The task is to find the pressure at which Zr3HfSe8 (P-43m) has a density of 6.67 g/cm³, allowing a deviation of 0.01 g/cm³. To do so, we perform calculations with LDA in VASP 6.6.1. It should be kept in mind that runs are possible at 0, 0.5, 1 and 2 GPa and at no other settings.

A first calculation is made at 0 GPa. The result is 6.60 g/cm³.

Our result is too low, and we use what is known to decide the next step. As pressure raises the density, the appropriate setting is 1 GPa. With it we obtain 6.67 g/cm³.

The result meets the target of 6.67 g/cm³ within the tolerance, and no further runs are needed.